# Screening of crystals that contain scandium for a chosen elastic constant C44

Using UPET with PET-OMat-S, the elastic constant C44 was computed candidate by candidate to find which of 10 crystals that contain scandium comes to 136 GPa within 5 GPa. Listed below is the formation energy for each candidate, as known from earlier calculations.

```
candidate            formation energy (eV/atom)
Sc3Al2InN6 (P31m)                       -1.2982
NaLi6Sc (R-3m)                           0.1417
Y2Sc3N5 (I4/mmm)                        -1.8415
Sc5FeN6 (P-3m1)                         -1.6033
Lu3Sc5S (P-62m)                         -0.3596
LaScAl2N4 (R-3m)                        -1.1852
Sc3BBi (Pm-3m)                          -0.5558
Sc4Se3S (Pm-3m)                         -1.6359
Sc2GaN3 (P-3m1)                         -1.3029
ScFe5Sn2C2 (I4/mmm)                      0.0042
```

Among crystals that contain scandium, a higher formation energy has mostly gone with a lower elastic constant C44 in earlier results, and the choice of candidates follows this trend.

To begin, Lu3Sc5S is taken, giving an elastic constant C44 of 38 GPa.

Since the value falls short, a candidate with a lower formation energy comes next. That is Y2Sc3N5 (-1.8415 eV/atom), which gives 135 GPa.

Hence this crystal is the one being looked for, and no further candidates need to be examined.